Calculations with r2SCAN in the unnamed code were run one candidate at a time to find which of 9 films with (100) faces gives an electron affinity of 5.54 eV within 0.07 eV. Before these calculations, all structures were relaxed with PBEsol. Earlier calculations had given the following values of band gap for the candidates.

| candidate | crystal structure | film | band gap (eV) |
|---|---|---|---|
| Al3Ga2Sb5(100) | C2 | 19.4 Å | 0.595 |
| Si2GeC(100) | Pmn2_1 | 6.8 Å | 0.481 |
| RuWO4(100) | P-42_1m | 9.5 Å | 0.218 |
| Sn2Pb3Te4Se(100) | I4mm | 6.7 Å | 0.185 |
| Zn5Te2S3(100) | C2 | 4.5 Å | 2.495 |
| In5Sb2P3(100) | I-4m2 | 4.3 Å | 1.296 |
| Y2O3(100) | C2/m | 18.2 Å | 4.144 |
| ZrSe2(100) | P2_1/c | 19.2 Å | 0.529 |
| HfVO4(100) | P2_1 | 4.8 Å | 0.793 |

Among films with (100) faces, earlier data showed band gap and electron affinity mostly moving in opposite directions: a larger band gap usually meant a smaller electron affinity. Candidates were picked accordingly.

The first candidate was In5Sb2P3(100), with an electron affinity of 3.65 eV. Too low. The next candidate, RuWO4(100), had a smaller band gap (0.218 eV) and gave 5.58 eV. This crystal fulfilled the target, 5.54 eV, and the search ended after two runs.